Which of 13 crystals of space group Pmc2_1 that contain nitrogen has a band gap of 2.945 eV, within 0.100 eV? The band gap is calculated with PBEsol in the unnamed code for one candidate at a time. The table below lists the mean nearest-neighbour distance of each candidate, taken from calculations made earlier.

```
candidate	mean nearest-neighbour distance (Å)
ScBN2	1.7068
In2PN	2.2664
HfTiPb2N4	2.0508
InAlN2	1.9580
AlCdNO	1.9208
GaInSbN	2.1980
CaAlNO	1.9399
ZnAlNO	1.8660
SrTaNO2	2.0812
WMoN2	2.1421
GaInN2	1.9988
AlBN2	1.6562
GaInAsN	2.1404
```

Since earlier results for crystals of space group Pmc2_1 that contain nitrogen mostly pair a larger mean nearest-neighbour distance with a smaller band gap, the candidates are chosen accordingly.

For GaInAsN, the first candidate, the calculated band gap is 0.000 eV.

Too low a result calls for a smaller mean nearest-neighbour distance. The choice falls on ScBN2, whose mean nearest-neighbour distance is 1.7068 Å, and it gives 1.240 eV.

The value falls short of the target, so the search moves to a smaller mean nearest-neighbour distance, taking AlBN2 (1.6562 Å). Its result is 3.936 eV.

After three runs, the search closes without a crystal of the required kind. The rule applied throughout, together with the values obtained, points to a mean nearest-neighbour distance between 1.6562 Å and 1.7068 Å, yet no remaining candidate lies in that range. Of the computed crystals, AlBN2 comes nearest, with 3.936 eV.